**Searching crystals of three elements for a target mean nearest-neighbour distance**

The question is which of 11 crystals of three elements has a mean nearest-neighbour distance of 2.67 Å. A tolerance of 0.03 Å is allowed. Each candidate is calculated one at a time with TPSS in VASP 6.6.1.

Below, each candidate appears with its known mean atomic mass.

| candidate | structure | mean atomic mass (u) |
|---|---|---|
| MgZrO3 | cubic perovskite | 32.7 |
| CdPbS2 | R-3m | 95.9 |
| HfTi3O8 | Immm | 37.5 |
| TaNbC2 | P4/mmm | 74.5 |
| Ti3Ru2Os | P-3m1 | 89.3 |
| Y3Ni13B2 | P6/mmm | 58.4 |
| MgAgSn | half-Heusler | 83.6 |
| MnAlNi2 | Heusler | 49.8 |
| HfGeO4 | Cmmm | 52.5 |
| YB2C2 | P4/mbm | 26.9 |
| WMo5C6 | Amm2 | 61.3 |

The choice rests on earlier results for crystals of three elements. There, a higher mean atomic mass mostly comes with a larger mean nearest-neighbour distance.

The first calculation is for HfGeO4. It yields 1.96 Å. The value falls short of the target. We pick a higher mean atomic mass. CdPbS2 has 95.9 u and yields 2.82 Å. A linear estimate asks for a mean atomic mass of about 88.3 u. Of the remaining crystals, Ti3Ru2Os is nearest, with 89.3 u. This gives 2.66 Å. This matches the target of 2.67 Å. The crystal sought is found after three runs.